Which of 9 crystals of space group C2 that contain selenium has a density of 5.56 g/cm³, within 0.10 g/cm³? To answer this, the density is calculated with MACE-MPA-0 in MACE for one candidate after another. The known mean atomic mass of all candidates is listed below.

\begin{tabular}{lr}
\hline
candidate & mean atomic mass (u) \\
\hline
Ti2GaSeS2 & 51.4 \\
Sn2Pb3Te3SeS & 135.3 \\
Li2Al2SeS3 & 30.4 \\
Li2ZnSiSe2S2 & 41.2 \\
In2CuAgTe2Se2 & 101.8 \\
ZnCu2GeSe2S2 & 60.9 \\
Zn6Te5Se & 92.4 \\
SiSe2 & 62.0 \\
AlGaCu2Te2Se2 & 79.6 \\
\hline
\end{tabular}

The selection is guided by a trend seen in earlier results for crystals of space group C2 that contain selenium: a higher mean atomic mass mostly comes with a higher density. The first candidate is Ti2GaSeS2, and its density comes out at 5.07 g/cm³. This is too low, so the next candidate has a higher mean atomic mass: SiSe2, whose mean atomic mass is 62.0 u. It gives 3.21 g/cm³. Against expectation, SiSe2 lies further from the target. The mean atomic mass alone does not decide the outcome, so the search goes on. Since the value is too low, the next choice is In2CuAgTe2Se2, with a higher mean atomic mass of 101.8 u. The result is 5.61 g/cm³. This crystal meets the requirement, and the search ends here.